Among 10 crystals that contain tin, one with a volume per atom of 19.309 Å³, within 0.600 Å³, is wanted. Calculations with PET-MAD-S 1.6 in UPET 0.3.1 treat one candidate at a time.

The candidates and their known mean atomic masses appear in the table.

<table>
<tr><th>candidate</th><th>mean atomic mass (u)</th></tr>
<tr><td>Zn2Cu2SiSn3P8 (C2)</td><td>56</td></tr>
<tr><td>ZnCuSn (Fmmm)</td><td>83</td></tr>
<tr><td>Cs2SnI4BrCl (I4mm)</td><td>112</td></tr>
<tr><td>Li2CuSn (F-43m)</td><td>49</td></tr>
<tr><td>GaSn (I-4m2)</td><td>94</td></tr>
<tr><td>SiSn (Pmm2)</td><td>73</td></tr>
<tr><td>Ru4SiSn3 (R3)</td><td>99</td></tr>
<tr><td>Sn3Te2Se (I4/mmm)</td><td>115</td></tr>
<tr><td>Sn4TeSe3 (R-3m)</td><td>105</td></tr>
<tr><td>Cu2Sn (I4/mmm)</td><td>82</td></tr>
</table>

Among crystals that contain tin, a higher mean atomic mass has mostly gone with a larger volume per atom in earlier results. The search uses this to choose among the candidates.

A first calculation for Sn3Te2Se gives a volume per atom of 30.908 Å³. This is too high, so a crystal with a lower mean atomic mass comes next. It is Cu2Sn, with a mean atomic mass of 82 u, and it gives 15.603 Å³. A linear estimate gives a mean atomic mass of about 90 u for the target. Of the candidates left, GaSn lies closest, at 94 u. It gives 23.026 Å³. Through the two latest results we draw a straight line, which meets the target near a mean atomic mass of 88 u. We take ZnCuSn, with 83 u, and obtain 18.443 Å³. The rule that guided the search, together with the results obtained, points to a mean atomic mass between 83 u and 94 u. No candidate that remains untried has a mean atomic mass in this range. The search therefore ends here without a result. Of the crystals computed, ZnCuSn came closest, with 18.443 Å³.